Which of 11 crystals that contain bismuth has a band gap of 0.48 eV, within 0.03 eV? The band gap is calculated for one candidate at a time. The calculations use PBE+D3(BJ) in VASP 6.6.1. The mean nearest-neighbour distance of every candidate is known from earlier calculations. Here they are.

<table>
<tr><th>candidate</th><th>structure</th><th>mean nearest-neighbour distance (Å)</th></tr>
<tr><td>In2Au3SnBi3</td><td>P3m1</td><td>2.893</td></tr>
<tr><td>BiSb3Te6</td><td>C2/m</td><td>3.029</td></tr>
<tr><td>CuBiSCl2</td><td>Cmcm</td><td>2.552</td></tr>
<tr><td>Cu3Bi2</td><td>P-3m1</td><td>2.584</td></tr>
<tr><td>Nb2Bi4Te5Se</td><td>P3m1</td><td>2.963</td></tr>
<tr><td>Bi2TeI</td><td>R-3m</td><td>3.107</td></tr>
<tr><td>Bi3Sb3Te6Se2S</td><td>Cm</td><td>2.992</td></tr>
<tr><td>ZnBi2Se4</td><td>R-3m</td><td>2.780</td></tr>
<tr><td>CdBiBrO2</td><td>P2_1/m</td><td>2.299</td></tr>
<tr><td>Bi4Te3Se3</td><td>P2/m</td><td>2.970</td></tr>
<tr><td>Bi2S3</td><td>R-3m</td><td>2.777</td></tr>
</table>

Earlier results cover crystals that contain bismuth. In them, the band gap is mostly smaller where the mean nearest-neighbour distance is larger. This helps decide which candidate to try.

The first candidate is In2Au3SnBi3. Its band gap comes out at 0.00 eV. That is too low. So the next crystal should have a smaller mean nearest-neighbour distance. The choice is Bi2S3, with a mean nearest-neighbour distance of 2.777 Å. It gives 0.57 eV. Draw a straight line through the last two results. It reaches the target near a mean nearest-neighbour distance of 2.795 Å. The closest remaining candidate is ZnBi2Se4, with 2.780 Å. Its result is 0.22 eV. Consider where the search now stands. Judging by the results and the search rule, the wanted mean nearest-neighbour distance lies between 2.777 Å and 2.780 Å. Every candidate still untried falls outside this interval. The best result so far is that of Bi2S3. It reached 0.57 eV. The search therefore closes without a match.